AgBi2S3Cl (P2_1/m): the biaxial strain in the (001) plane needed for a wanted in-plane stress

Using PET-OMAD-S in UPET, I look for the biaxial strain in the (001) plane at which AgBi2S3Cl (P2_1/m) reaches an in-plane stress of 0.91 GPa, within 0.10 GPa. Runs are available at -2, -1, +1 and +2 % and at no other settings.

Run one, at +1 %: 0.54 GPa. Result so far: too low. It is known that more stretching needs more tensile stress, which points to +2 %. That run gives 0.96 GPa. That is within the tolerance, so the search ends here. I estimate by interpolation that exactly 0.91 GPa corresponds to about +1.88 %.